At which biaxial strain in the (001) plane does the mean nearest-neighbour distance of Sc2Si2O7 (C2/m) come to 1.705 Å, within 0.001 Å? This is answered with PBEsol in VASP. Values can be obtained at -3, -2, -1 and 0 %, but not in between.

Starting at 0 %, the value is 1.715 Å. The next run uses −2 % and gives 1.708 Å. This choice follows from the last result, which was too high, and from the fact that stretching a crystal usually moves its atoms apart. A linear estimate from the last two runs puts the target near −2.9 %. The closest available setting is −3 %, which gives 1.705 Å. The result is close enough to the target. The search took three runs.